It is to be determined at which pressure the density of GePb4C3 (P-4m2) is 9.00 g/cm³, with a tolerance of 0.05 g/cm³. PBE calculations in the unnamed plane-wave code are used for this. The choice of setting is confined to 0, 2, 4 and 6 GPa, as runs cannot be performed anywhere else.

A first run was made at 0 GPa, giving 8.63 g/cm³.

It is known that pressure raises the density. As the current value is too low, 2 GPa is chosen for the next run, and a value of 8.90 g/cm³ is obtained.

Since the last step moved in the right direction but fell short, a run further on, at 6 GPa, was made and gave 9.35 g/cm³.

The target lies between the results at 2 GPa and 6 GPa, so 4 GPa was tried next. It gave 9.13 g/cm³.

Neither 2 GPa nor 4 GPa gives a result within the tolerance, although the target of 9.00 g/cm³ lies between their results and no setting exists between them. The setting 2 GPa comes closest, with 8.90 g/cm³. A linear estimate puts the target at about 2.9 GPa.

A summary of all runs is given below, arranged in the order of their execution.

| pressure (GPa) | density (g/cm³) |
|---|---|
| 0 | 8.63 |
| 2 | 8.90 |
| 6 | 9.35 |
| 4 | 9.13 |